Among 13 films with (001) faces that contain oxygen, one with an ionisation energy of 7.515 eV is sought. The tolerance is 0.090 eV. Candidates are calculated one after the other with PBEsol in VASP 6.6.1.

Earlier calculations supply the mean nearest-neighbour distance. The table gives it for every candidate.

| candidate | crystal structure | film | mean nearest-neighbour distance (Å) |
|---|---|---|---|
| YNbO4(001) | P2/c | 7.9 Å | 1.9332 |
| Hf2Sn3O10(001) | – | 8 Å, Hf at the surface | 1.9915 |
| NaTaO3(001) | Pnma | 5.5 Å | 1.9639 |
| SiGeN2O(001) | P2_1 | 9.6 Å | 1.7011 |
| Zn2Te3O8(001) | C2/c | 11.5 Å | 1.9137 |
| Zr2N2O(001) | – | 8 Å, O at the surface | 2.0358 |
| GeSnO4(001) | P2_1/c | 10.2 Å | 1.8797 |
| GeO2(001) | Pbcn | 9.6 Å | 1.7967 |
| BaGeO3(001) | P2_12_12_1 | 6.4 Å | 1.9288 |
| HfO2(001) | rutile | 6.4 Å | 1.9391 |
| Mg2ZnO3(001) | I4/mmm | 12.7 Å | 2.0979 |
| TeO2(001) | P4_12_12 | 9.3 Å | 1.8944 |
| ScGaO3(001) | Pnma | 5.0 Å | 1.9290 |

Among films with (001) faces that contain oxygen, a larger mean nearest-neighbour distance mostly goes with a lower ionisation energy. Earlier results show this. The choice of candidate follows from it. The search starts with HfO2(001). The result is 6.515 eV. This lies below the target. The search moves to a smaller mean nearest-neighbour distance. The candidate is GeSnO4(001) (1.8797 Å), and it gives 7.294 eV. The value falls short. A smaller mean nearest-neighbour distance should help. GeO2(001) has 1.7967 Å and gives 7.577 eV. It matches the target of 7.515 eV. The search stops after three runs.